This page records a search among 12 crystals that contain gallium for a formation energy of -1.255 eV/atom (tolerance 0.040 eV/atom). Each candidate was calculated individually with PBEsol as implemented in VASP. The table below gives, for each candidate, the volume per atom obtained in earlier calculations.

| candidate | structure | volume per atom (Å³) |
|---|---|---|
| Zn2GaIn3Te8 | C2 | 31.943 |
| Al2Ga9InN12 | P31m | 11.498 |
| Nb3Ga | Cu3Au type | 16.701 |
| SrAl2Ga2 | P-3m1 | 23.503 |
| Ga7SbAs6 | I-4m2 | 23.482 |
| AlGa2Sb2As | I-4m2 | 21.360 |
| La2Al3Ga3Pd2Pt2 | P-3m1 | 18.096 |
| GaIn2Cu3O6 | P-3m1 | 12.772 |
| Al5GaP6 | P3m1 | 20.413 |
| AlGa6InN8 | Cm | 11.727 |
| LiGaGe | P6_3mc | 16.905 |
| Zn4GaCuO6 | P2/m | 9.887 |

For crystals that contain gallium, earlier results indicate that the formation energy is mostly higher where the volume per atom is larger. The choice of candidates follows this tendency. The value obtained for Al5GaP6, the starting candidate, is -0.545 eV/atom. The value lies above the target. Zn4GaCuO6, whose volume per atom is smaller at 9.887 Å³, is therefore calculated next and gives -1.261 eV/atom. The result falls within the tolerance, so this crystal is the one that was looked for, and the search ends after two runs.